To identify a crystal with a band gap of 1.89 eV (tolerance 0.06 eV) among 11 crystals that contain molybdenum, candidates were calculated sequentially with optB88-vdW in VASP. Geometry relaxation had been carried out with rVV10 and was not repeated here.

Candidates and their known mean atomic masses:

```
candidate	structure	mean atomic mass (u)
WMoO6	P2_1/m	47
WMo3Te6Se2	P3m1	116
W3MoSe2S6	P3m1	83
MoO3	Pnma	36
MoO3	P2_1/c	36
WMoTe4	Pmmn	132
WMo3S8	P-6m2	61
MoO3	P2_1/m	36
VMoCl6	P-31m	45
WMoS4	P-3m1	68
WMoTe4	P-3m1	132
```

Among crystals that contain molybdenum, a higher mean atomic mass has mostly been found together with a smaller band gap in earlier results. This trend is used to select candidates.

1. VMoCl6 is calculated first and gives 0.00 eV.
2. Too low. Moving to a lower mean atomic mass, the next run is MoO3 (Pnma) (mean atomic mass 36 u), with a result of 1.85 eV.

With this result the target of 1.89 eV is met. This is the crystal sought.